## Search across crystals of space group C2/m for a given density

Which of the 11 crystals of space group C2/m has a density of 10.21 g/cm³, to within 0.20 g/cm³? The density is calculated for one candidate at a time with PET-OMat-S in UPET 0.3.1.

For all candidates, the mean atomic mass is available in advance:

| candidate | mean atomic mass (u) |
|---|---|
| Ba2LaSbO6 | 63.1 |
| Ba3MoO6 | 60.4 |
| Ni3Sn4 | 93.0 |
| Co4RuSi10 | 41.2 |
| Al5Ni2 | 36.0 |
| Sc4Al3N7 | 25.6 |
| FeCo2Pt3 | 126.5 |
| Mn2Cu3 | 60.1 |
| ZrTi3N4 | 36.4 |
| FeWB8 | 32.6 |
| YHf | 133.7 |

The search draws on a trend seen in earlier results for crystals of space group C2/m, where a higher mean atomic mass mostly comes with a higher density.

First, FeCo2Pt3 is calculated, giving 15.38 g/cm³. As the value exceeds the target, a crystal with a lower mean atomic mass is chosen next. This is Ba2LaSbO6, at 63.1 u, and the result is 6.32 g/cm³. The last two results, joined by a straight line, indicate a mean atomic mass of around 90.3 u. The closest candidate still available is Ni3Sn4 (93.0 u). Its result is 8.48 g/cm³. The search ends here without a match. On the basis of the results so far and the rule guiding the search, the wanted crystal should have a mean atomic mass between 93.0 u and 126.5 u, but none of the candidates not yet calculated falls in that range. The closest result was that of Ni3Sn4, at 8.48 g/cm³.